Task: find the pressure at which the lattice parameter a of TiTaCuRu (F-43m) reaches 6.203 Å, within 0.003 Å. Calculations with PBE in CP2K 2026.2 answer this. Runs are possible only at 0, 2, 4 and 6 GPa.

At 2 GPa, the result is 6.222 Å. The current value is too high, and pressure usually shortens the lattice parameters. The search therefore moves to 6 GPa. The result there is 6.182 Å. From a straight line through the last two points, the target lies near 3.9 GPa. At 4 GPa, the nearest setting, the result is 6.202 Å. This is close enough to 6.203 Å. The search is complete.

Below, the runs appear in the order in which they were made, with their results.

| pressure (GPa) | a (Å) |
|---|---|
| 2 | 6.222 |
| 6 | 6.182 |
| 4 | 6.202 |